The question was at which pressure the mean nearest-neighbour distance of SrMg (CsCl type) reached 3.520 Å, within 0.009 Å. We answered it with PBE calculations in Quantum ESPRESSO. The available settings were 0, 1, 2 and 4 GPa. No others could be used.

The search began at 4 GPa, which gave 3.445 Å.

Pressure usually brings the atoms closer together. The value so far was too low, so this fixed the side to search. We ran 1 GPa and obtained 3.570 Å.

From the last two runs, a straight line gave about 2.2 GPa. We took 2 GPa, the closest available. It gave 3.522 Å.

The target was 3.520 Å, and this result fell within the tolerance. The search ended.